**A screen of crystals that contain bismuth by effective electron mass**

Among 12 crystals that contain bismuth, the question is which has an effective electron mass of 1.229 mₑ, within 0.020 mₑ. To answer it, candidates are calculated in turn with r2SCAN+D3(BJ) in VASP 6.6.1. All structures were first relaxed with PBE+D3(BJ). Only then were the listed properties calculated, with a different method.

Values of the band gap for all candidates, known from earlier calculations, are given here.

| candidate | structure | band gap (eV) |
|---|---|---|
| BiSbTeSe2 | R3m | 0.57 |
| BiSb3S6 | R3m | 0.45 |
| BiSb3Te4Se2 | Pm | 0.31 |
| BiSbI6 | R3 | 2.40 |
| InBiTeSe2 | R3m | 0.64 |
| Bi4Te3Se3 | P2/m | 0.41 |
| InBiSe3 | C2/m | 0.63 |
| Bi2Sb2Se3S3 | R3m | 0.51 |
| Bi3As5O12 | P1 | 3.01 |
| BiSbSe2S | R3m | 0.53 |
| Bi2Se3 | R-3m | 0.40 |
| Bi2Sb4Te3Se6 | C2/m | 0.51 |

For crystals that contain bismuth, previous results suggest a simple guide: where the band gap is larger, the effective electron mass is mostly larger as well. The candidates are picked with this in mind.

First calculated is Bi2Se3, and the result is 0.131 mₑ.

The result falls short, and the next choice is Bi3As5O12, whose band gap of 3.01 eV is larger. It yields 1.220 mₑ.

The search ends with this crystal, after two runs.